For HfNiGe (half-Heusler), I searched for the biaxial strain in the (001) plane that gives an in-plane stress of 5.645 GPa within 0.600 GPa, using PBEsol in GPAW. There are no runs outside -2, -1, +1 and +2 %, so intermediate settings cannot be checked.

The initial calculation at +1 % gives 2.904 GPa.

The value so far is too low. Since more stretching needs more tensile stress, the next setting to try is +2 %, which gives 5.592 GPa. This meets the target within the tolerance. Total: two runs.